To find which of 15 crystals that contain indium reaches a shear modulus of 47 GPa, to within 4 GPa, the candidates go through PET-MAD-S 1.6 calculations in UPET one at a time. Earlier calculations supply one number per candidate, the formation energy:

```
candidate,structure,formation energy (eV/atom)
In3SbAs2,P2/m,-0.091
Al2GaInSb4,Amm2,-0.233
Sr2LiInSb2,Pmn2_1,-0.885
In6SbAsP4,C2,-0.330
Al2InBAs4,R3m,-0.220
Al4Ga2In2As5N3,Pm,-0.411
Al9GaIn2N12,P31m,-1.256
In7Sb2As4P,R3m,-0.314
In3Sb2As,Imm2,-0.271
In8Ag6BiSb,Cm,0.015
Al7Ga2InSb6As4,Pm,-0.347
YSc4AlIn2N8,C2/m,-1.443
GaInBiAs,R3m,-0.209
In5AsP4,Imm2,-0.374
Ga2In3SbAsP3,Pm,-0.326
```

Among crystals that contain indium, a higher formation energy has mostly gone with a lower shear modulus in earlier results, and the search uses this to pick candidates.

The search starts with Al9GaIn2N12, whose shear modulus turns out to be 106 GPa. Since the result is too high, the search turns to Al4Ga2In2As5N3, whose formation energy is higher at -0.411 eV/atom. Its result is 47 GPa. This crystal meets the target, and the search stops here.